Sought: the biaxial strain in the plane normal to [001] at which the pressure of ZnS (zinc blende) reaches -1.75 GPa, within 0.10 GPa. This is answered by calculations with PBEsol in the unnamed code. No settings other than -3, -2, -1.5, -1, -0.5, +1.5, +2, +2.5 and +3 % are available for runs.

The first run is made at -3 %. Result: 2.05 GPa. The value so far is too high. Since stretching a crystal lowers the pressure in it, -1 % was run next. It gave 0.64 GPa. A straight line through the last two runs reaches the target at about +2.39 %. The nearest available setting, +2.5 %, gives -1.45 GPa. The last two runs, joined by a straight line, point to about +3.00 %. At +3 %, the nearest available, -1.71 GPa is obtained. This is within the tolerance of the target, and the search ends.